What we set out to find was the biaxial strain in its plane that brought the band gap of Sn4Se3S5 (single layer) to 1.02 eV within 0.01 eV, using WC calculations in FLEUR MaX-R8.1. We did not relax the structures in these runs. That had been done beforehand with PBEsol. Only the settings 0, +1.2, +2.4 and +4.8 % are admissible for the calculations.

We started at 0 % and got 0.91 eV. That first run, at the outermost setting, gave a value that was too low. Nothing lay past it, so we went the other way to +2.4 %, and the result was 1.01 eV. That was within the tolerance, so we stopped there.